Searching crystals that contain arsenic for a given band gap

The target is a band gap of 1.36 eV, with a tolerance of 0.07 eV, among 16 crystals that contain arsenic. Each candidate is calculated separately with r2SCAN+D3(BJ) in VASP 6.6.1. These runs start from structures that had already been relaxed with PBE. Every candidate has a known mean atomic mass, shown in the following table.

```
candidate,structure,mean atomic mass (u)
InAs,Immm,94.87
In3AsP2,C222,80.22
Na3AsP2H18,P-3m1,9.33
Al3As2P,P3m1,43.63
LiGaAsCl,I2_12_12_1,46.76
ZnGeAs2,R3m,71.96
Ba4BiAs,Cmcm,138.87
In4SbAs3,Pmm2,100.73
Al3Ga3As4P2,P-4m2,54.31
In2AsN,P3m1,79.64
Al5In3As2P6,C2,50.94
Al3Ga3As4P2,Pmn2_1,54.31
Ga4SbAs3,I-42m,78.18
AlInAsP,Pmm2,61.92
GaInAs2,R3m,83.60
AlGa3As2P2,I2_12_12_1,55.99
```

The choice follows a trend seen in earlier results for crystals that contain arsenic: those with a higher mean atomic mass mostly have a smaller band gap.

First up is Al3As2P. Its band gap comes out at 1.76 eV. To bring the value down, the next candidate has a higher mean atomic mass: AlGa3As2P2 (55.99 u). The result is 1.60 eV. The straight line through the two most recent results crosses the target at a mean atomic mass of about 74.53 u. ZnGeAs2, at 71.96 u, is the closest candidate left and gives 0.00 eV. From the last two results, the linear estimate is a mean atomic mass of about 58.39 u. Among those left, AlInAsP is nearest with 61.92 u. It gives 1.38 eV. That is within the tolerance, so this crystal is the one being looked for.